We screened 8 crystals that contain copper for a band gap of 0.8 eV, within 0.1 eV, by calculating one candidate at a time with BLYP+U in VASP 6.6.1. The crystal structures had been relaxed with PBEsol before these calculations.

Each candidate is listed below together with its known mean atomic mass.

| candidate | structure | mean atomic mass (u) |
|---|---|---|
| VMnCuO4 | Cmcm | 33 |
| KCuO | I4/mmm | 40 |
| Al3GaCu4O8 | P-3m1 | 33 |
| GaIn3Cu4O8 | P-3m1 | 50 |
| NaCuO | I4/mmm | 34 |
| Sc3GaCu4O8 | P-3m1 | 37 |
| CuO | P4_2/mmc | 40 |
| LiCuO | I4/mmm | 29 |

Earlier results for crystals that contain copper showed that those with a higher mean atomic mass mostly had a smaller band gap. This trend guided the choice of candidates.

1. The calculation for NaCuO, the first candidate, yielded 1.8 eV.
2. As the result was too high, KCuO followed, with a higher mean atomic mass of 40 u. It gave 1.8 eV.
3. The value lay above the target, and the search moved to a higher mean atomic mass. The candidate GaIn3Cu4O8, with a mean atomic mass of 50 u, gave 0.8 eV.

This crystal was accordingly the one sought, and no further candidates were examined after three runs.